## A search of elemental crystals by longitudinal speed of sound

Among 10 elemental crystals, I searched for one with a longitudinal speed of sound of 3.7 km/s, within 0.2 km/s. The calculations used PET-OMAD-S in UPET, one candidate per run. I looked up the mean nearest-neighbour distance for each candidate in earlier calculations. The table below lists them.

```
candidate     mean nearest-neighbour distance (Å)
Lu (hcp)                                   3.3526
Ru (fcc)                                   2.6642
Sn (diamond)                               2.8272
Si (Pm-3m)                                 2.5101
Pd (hcp)                                   2.7194
Re (fcc)                                   2.7438
Be (hcp)                                   2.2018
Ge (R-3)                                   2.4779
Os (hcp)                                   2.6676
Pb (fcc)                                   3.4899
```

Earlier results tell us something about elemental crystals. When the mean nearest-neighbour distance is larger, the longitudinal speed of sound is mostly lower. I relied on that. The first candidate is Lu. Its longitudinal speed of sound comes out as 2.8 km/s. The result is below the target. I moved to a crystal with a smaller mean nearest-neighbour distance, Sn with 2.8272 Å. It comes out at 3.4 km/s. The linear estimate from the last two results points to a mean nearest-neighbour distance near 2.5645 Å. The closest remaining candidate is Si, with 2.5101 Å. Its result is 7.2 km/s. Joining the last two results with a straight line, the target falls at a mean nearest-neighbour distance of about 2.8022 Å. Of the remaining crystals, Re is closest, at 2.7438 Å. It gives 5.2 km/s. The short answer is that the search found nothing. In total it took four runs. Based on what we computed and on the search rule, the mean nearest-neighbour distance we need lies between 2.7438 Å and 2.8272 Å. I went through the candidates we had not tried yet. None of them has a mean nearest-neighbour distance in that range. The best we got was 3.4 km/s, for Sn.